## Crystals that contain tin: looking for a suitable minimum direct gap

I looked for one of 9 crystals that contain tin with a minimum direct gap of 0.6 eV within 0.1 eV, calculating the candidates one by one with HSE06 in VASP. For the geometries, I used structures that had been relaxed with PBEsol beforehand. The table below lists each candidate together with its mean atomic mass, known beforehand.

| candidate | structure | mean atomic mass (u) |
|---|---|---|
| Cu2ZnSnSe4 | I-42m | 78.38 |
| Ba2SnPbO6 | I4/m | 69.66 |
| HfSnO4 | Pmc2_1 | 60.20 |
| TiSn3Se2S6 | C2 | 62.86 |
| Si2Ge3Sn | Imm2 | 65.46 |
| HfSnS3 | Pnma | 78.68 |
| Si2SnO6 | C2 | 30.10 |
| HfSiGeSnO8 | P2 | 43.83 |
| Ca2Sn | antifluorite | 66.29 |

Past results for crystals that contain tin show the mean atomic mass and minimum direct gap moving in opposite directions for the most part, with a higher mean atomic mass generally meaning a smaller minimum direct gap. That shaped the order of the search.

The search began with Ba2SnPbO6, giving 1.5 eV. Being above the target, this pointed towards a higher mean atomic mass, so I took Cu2ZnSnSe4 next, with a mean atomic mass of 78.38 u, and got 0.6 eV. This crystal fits the target, so no further candidates needed checking.